### Choosing the share of Pb replaced by Sn for a set formation energy in CaPb3 (Cu3Au type)

At which share of Pb replaced by Sn does the formation energy of CaPb3 (Cu3Au type) reach -0.409 eV/atom, within 0.003 eV/atom? Calculations with r2SCAN in VASP 6.6.1 answer this. Results can be obtained at 0, 33.3, 66.7 and 100 % only.

A first calculation at 66.7 % yields -0.365 eV/atom. This is above the target. To learn which way to go, a second run is made at 100 %. It gives -0.354 eV/atom. The direction was wrong, so the next run is at 33.3 %, on the other side. It gives -0.385 eV/atom. The value moved the right way but is still short of the target. Going on to 0 % gives -0.409 eV/atom. This is within the tolerance of the target. The search ends with four runs in total.